### Finding a crystal with a wanted electron–phonon coupling constant among crystals that contain gallium

The aim is to find, among 14 crystals that contain gallium, one with an electron–phonon coupling constant of 0.697 (tolerance 0.020). Each candidate is calculated in turn with r2SCAN in the unnamed code.

Below are the Fermi velocities of the candidates, as found in earlier calculations.

```
candidate              mean Fermi velocity (×10⁵ m/s)
AlGaNi2 (P4/mmm)                                7.095
V2Ga (I4/mmm)                                   2.878
AlGaRu2 (Heusler)                               5.228
Ga2Pt (antifluorite)                           11.343
Hf2GaC (R-3m)                                   6.695
AlGaCo2 (P4/mmm)                                2.423
GaAg (WC type)                                 12.168
LaAlGa (P-6m2)                                  4.923
AlGaAu (half-Heusler)                          12.088
TiGa3 (I4/mmm)                                  6.022
Ti2GaN (R3m)                                    3.683
AlGaRu2 (P4/mmm)                                4.632
AlGaCo2 (Heusler)                               2.855
TiGa (P4/mmm)                                   4.721
```

The choice is guided by earlier results for crystals that contain gallium: where the Fermi velocity is higher, the electron–phonon coupling constant is mostly larger.

The first candidate is TiGa3, with an electron–phonon coupling constant of 0.232. Below the target, hence GaAg next, whose Fermi velocity of 12.168 ×10⁵ m/s is higher. Result: 0.683. The result is within tolerance, so this is the crystal sought, and the search ends after two runs.